The aim is to find the share of Sn replaced by Ge at which the bulk modulus of Si3Sn (P3m1) reaches 77 GPa, to within 1 GPa. The bulk modulus is calculated with r2SCAN in the unnamed code. Calculations are available only at the following settings: 0, 33.3, 66.7 and 100 %.

Starting at 100 %, the result is 91 GPa. With the first value too high at an end of the available range, all remaining settings lie on one side of it. Next comes 33.3 %, at which the result is 81 GPa. A straight line through the last two runs reaches the target at about 7 %. The nearest available setting is 0 %, which gives 77 GPa. As this falls within the tolerance, the search is complete.

For reference, the runs described above are tabulated here in the order in which they were performed.

```
share replaced (%)  bulk modulus (GPa)
100                                 91
33.3                                81
0                                   77
```